**Adjustment of pressure to obtain a prescribed density for Zr2AlPd3Cl2 (I-4m2)**

It is to be determined at which pressure the density of Zr2AlPd3Cl2 (I-4m2) reaches 6.319 g/cm³, within 0.010 g/cm³. This is answered by calculations with PBE+D3(BJ) in the unnamed code. Calculations can be performed only at 0, 0.5, 1, 1.5 and 2 GPa.

Starting at 0 GPa, the first result is 6.249 g/cm³.
The value obtained so far is too low. Since pressure raises the density, the next run is made with 1 GPa, which gives 6.369 g/cm³.
A linear estimate places the target at about 0.58 GPa. Since 0.5 GPa is the nearest setting available, the next run is made there, with a result of 6.313 g/cm³.
This is within the tolerance around the target of 6.319 g/cm³, and the search is ended after three runs.